The task is to find, among 10 films that contain tantalum, a crystal whose density of states near the Fermi level is 0.326 states/eV per atom, allowing a deviation of 0.050 states/eV per atom. We calculate the candidates one after another with PBEsol in Quantum ESPRESSO.

The following table gives the mean nearest-neighbour distance for every candidate. These values were obtained in earlier calculations.

| candidate | crystal structure | film | mean nearest-neighbour distance (Å) |
|---|---|---|---|
| ZrTa2(100) | I4/mmm | 6.7 Å | 2.7596 |
| Zr2TaC3(10-10) | P-3m1 | 5.6 Å | 2.1056 |
| TaNbC2(110) | P4/mmm | 6.7 Å | 2.1486 |
| Ta2WN3(10-10) | P-62m | 13.4 Å | 2.0231 |
| TaNbRu2(100) | P2/m | 13.5 Å | 2.6304 |
| Ti3Ta2(0001) | – | 12 Å, Ta at the surface | 2.8482 |
| TaW(010) | Cmm2 | 4.6 Å | 2.6520 |
| Ta2NbRu3(110) | P4/mmm | 4.3 Å | 2.5696 |
| TiTa2C3(100) | C2/m | 19.8 Å | 2.1548 |
| Ta2CN(11-20) | P3m1 | 8.1 Å | 2.0022 |

Earlier results for films that contain tantalum show that those with a larger mean nearest-neighbour distance mostly have a higher density of states near the Fermi level. We use this trend to guide our choice.

To begin with, we calculate TaNbC2(110) and find a density of states near the Fermi level of 0.409 states/eV per atom.

The result exceeds the target. Following the rule of thumb, we move to a smaller mean nearest-neighbour distance and calculate Zr2TaC3(10-10), whose mean nearest-neighbour distance is 2.1056 Å. The result is 0.373 states/eV per atom.

Its value matches the target of 0.326 states/eV per atom within the tolerance, so this crystal is the one we sought.